# Finding the biaxial strain in the (11-20) plane that gives TiMo3CN3 (P3m1) a chosen volume per atom

We want to find the biaxial strain in the (11-20) plane at which TiMo3CN3 (P3m1) has a volume per atom of 9.854 Å³, give or take 0.010 Å³. To do so, we run calculations with PBE in VASP. The calculations can only be carried out at a fixed set of settings, namely -2.25, -1.5, -0.75 and 0 %.

A first calculation at 0 % yields 10.154 Å³. The value so far is too high. Since stretching a crystal usually gives it more volume, the next setting to try is −0.75 %, on the side this points to. It gives 10.052 Å³. If the result changed in a straight line, the target would lie at about −2.21 %. The run at −2.25 %, the nearest available setting, gives 9.860 Å³. The target of 9.854 Å³ has now been reached closely enough, and the search finishes after three runs.

For reference, all the runs mentioned so far are collected here in the order they were made.

| strain (%) | volume per atom (Å³) |
|---|---|
| 0 | 10.154 |
| −0.75 | 10.052 |
| −2.25 | 9.860 |